The task is to find the strain along [0001] under uniaxial stress at which WC (WC type) has a density of 15.61 g/cm³, within 0.02 g/cm³. I use r2SCAN in the unnamed code for the calculations. Runs are available at -2.4, -1.2, 0, +1.2 and +2.4 % and at no other setting.

At +2.4 %, the first result is 15.37 g/cm³. With the value too low, I look at what we know: stretching a crystal usually lowers its density. This points me to 0 %, and that run gives 15.61 g/cm³. The result lies within the tolerance, so I am done after two runs.